At which strain along [110] under uniaxial stress does the uniaxial stress of MgSnTeSe (P4/mmm) reach -0.78 GPa, within 0.20 GPa? Calculations with PBE in GPAW 26.7.0 answer this. The possible settings are -1.5, -0.75, +0.75 and +1.5 %. Values between them were not calculated.

At +0.75 %, the first result is 0.73 GPa. The last result was too high. In general, more stretching needs more tensile stress. This led to -0.75 % as the next setting, with a result of -0.81 GPa. The value is within the tolerance of the target, so the search stopped.